### Searching crystals that contain molybdenum for a crystal with a target mean nearest-neighbour distance

I wanted to find which of 15 crystals that contain molybdenum has a mean nearest-neighbour distance of 2.568 Å, within 0.030 Å, calculating the mean nearest-neighbour distance for one candidate at a time with PBEsol in VASP 6.6.1.

The candidates and their known mean atomic mass are as follows.

| candidate | mean atomic mass (u) |
|---|---|
| NiMoGe4 (R-3m) | 74.2 |
| ReMo3 (Pm-3n) | 118.5 |
| TaCoRuMo (Pmmm) | 109.2 |
| Li2MoGeO6 (R-3) | 27.8 |
| TaMo3 (Fm-3m) | 117.2 |
| Zr2HfMoC4 (Cm) | 63.1 |
| Ti2MoCN2 (Imm2) | 38.6 |
| V3Mo2 (R-3m) | 68.9 |
| MoP (I4_1md) | 63.5 |
| MoC (zinc blende) | 54.0 |
| NaLiZrMoO6 (R3) | 31.3 |
| TiCr2MoC2 (P4mm) | 45.3 |
| PtMoS4 (Imma) | 69.9 |
| VMoN2 (P-3m1) | 43.7 |
| Nb3Mo (Fm-3m) | 93.7 |

Earlier results for crystals that contain molybdenum show that those with a higher mean atomic mass mostly have a larger mean nearest-neighbour distance. I use this to guide the choice.

I began with TiCr2MoC2, whose mean nearest-neighbour distance I calculated as 1.972 Å. To bring the value up, I picked TaCoRuMo, with a higher mean atomic mass (109.2 u), and got 2.661 Å. From a straight line through the last two results, the target lies at a mean atomic mass of about 100.6 u. The run for Nb3Mo, the nearest remaining candidate at 93.7 u, gave 2.795 Å. Contrary to the rule of thumb, Nb3Mo lies further from the target. The mean atomic mass is evidently not all that counts, and I went on with further candidates. Since the value exceeds the target, I took V3Mo2, whose mean atomic mass is lower at 68.9 u. The result was 2.588 Å. With this result inside the tolerance, I have found the crystal, after four runs.